Selection from crystals of space group R-3m that contain nitrogen by density

The task is to find, among 8 crystals of space group R-3m that contain nitrogen, a crystal with a density of 6.186 g/cm³, within 0.100 g/cm³. Candidates are calculated one at a time with MACE-MPA-0+D3(BJ) in MACE 0.3.16. Each candidate is listed below with its mean atomic mass, which is already known.

| candidate | mean atomic mass (u) |
|---|---|
| Sc3GaN4 | 32.58 |
| Li7Cu2N3 | 18.14 |
| Li9P2N | 11.53 |
| Li7Au2N3 | 40.38 |
| ScInN2 | 46.95 |
| Li7Ag2N3 | 25.53 |
| YAl2CNO | 30.81 |
| Y2Sc2AlN5 | 36.47 |

In earlier results for crystals of space group R-3m that contain nitrogen, the density is mostly higher when the mean atomic mass is higher. This relation is used to select the next candidate.

The search starts with Y2Sc2AlN5, which gives 5.103 g/cm³. Since the value falls short of the target, a crystal with a higher mean atomic mass is chosen next. This is Li7Au2N3, at 40.38 u, which gives 5.979 g/cm³. Too low. Moving to a higher mean atomic mass, the next candidate is ScInN2 (46.95 u), with a result of 6.588 g/cm³. The search ends without a match. From the results so far and the rule that guided the search, the wanted crystal should have a mean atomic mass between 40.38 u and 46.95 u, but none of the untried candidates lies in that interval. The closest result was that of Li7Au2N3, at 5.979 g/cm³.